Setting strain along [0001] under uniaxial stress to reach a chosen transverse strain in GaInS3 (R-3)

The aim is to find the strain along [0001] under uniaxial stress at which GaInS3 (R-3) attains a transverse strain of −0.188 % (tolerance 0.040 %). Calculations with PBE in the unnamed code are used to answer this. Only the settings -1.5, -0.75, +0.75 and +1.5 % are accessible to the calculations.

A first calculation is made at +1.5 %, with the result −0.343 %.

At this stage the result is too low. It is known that a crystal that is stretched in one direction usually shrinks across it. The search therefore moves to −0.75 %, where the value is 0.179 %.

The straight line through the previous two results meets the target at about +0.83 %. Taking the nearest available setting, +0.75 %, the value obtained is −0.174 %.

With this result inside the tolerance, the search stops.